Among 11 crystals of two elements, we look for a minimum direct gap of 5.220 eV. A deviation of up to 0.200 eV is accepted. Candidates are calculated one by one with G0W0@r2SCAN, using VASP 6.6.1. Geometry: relaxed with HSE06 before the calculations shown here.

The mean atomic mass is already known for each candidate. The table lists it.

| candidate | mean atomic mass (u) |
|---|---|
| ZnTe (P6_3mc) | 96.5 |
| ZrO2 (P2_1/c) | 41.1 |
| AlSb (zinc blende) | 74.4 |
| Mg2C (antifluorite) | 20.2 |
| SiGe (P-6m2) | 50.4 |
| BeSe (NiAs type) | 44.0 |
| ZnTe (P6_422) | 96.5 |
| Cu3P (ReO3 type) | 55.4 |
| MgS (wurtzite) | 28.2 |
| SrO2 (Cmcm) | 39.9 |
| SnO2 (Pa-3) | 50.2 |

In crystals of two elements, mean atomic mass and minimum direct gap mostly move in opposite directions: a higher mean atomic mass goes with a smaller minimum direct gap. Earlier results show this, and we use it here. The first candidate is BeSe. Its minimum direct gap comes out at 3.456 eV. Below the target. Next candidate: MgS, with a lower mean atomic mass of 28.2 u. Result: 5.242 eV. That matches the target. The search stops here.